The biaxial strain in the (001) plane at which Y2Ru2O7 (Fd-3m) attains a maximum atomic spin moment of 0.317 μB, within 0.002 μB, is sought through calculations with optPBE-vdW in VASP 6.6.1. Before these calculations, the structures were relaxed with r2SCAN. Values exist only at -3, -2, -1 and 0 %, with no intermediate settings.

At 0 % the result is 1.050 μB. The next run uses -2 % and gives 0.322 μB. It lies on the only remaining side, because the first run, at an extreme setting, was too high. Going further in the same direction, the run at -3 % gives 0.316 μB. The result matches the target of 0.317 μB within the tolerance, so the search ends after three runs. Interpolation between the runs places the exact value of 0.317 μB at about -2.83 %.

The table below gives every run in sequence.

| strain (%) | max. spin moment of an atom (μB) |
|---|---|
| 0 | 1.050 |
| -2 | 0.322 |
| -3 | 0.316 |